The question for AlN (rock salt) is at which strain along [110] under uniaxial stress its density reaches 4.10 g/cm³, within 0.01 g/cm³. We answer it with PBEsol calculations in Quantum ESPRESSO. The choice is restricted to the settings we can actually run, which are -3, -2, -1 and 0 %.

At -3 %, the first result is 4.19 g/cm³.

So far the result is too high. We know that stretching a crystal usually lowers its density, so that points to -1 % as the next setting. It gives 4.13 g/cm³.

A straight line through the last two runs reaches the target at about 0.0 %. The nearest available setting is 0 %, which gives 4.10 g/cm³.

The search ends here, since this is within the tolerance. Total: three runs.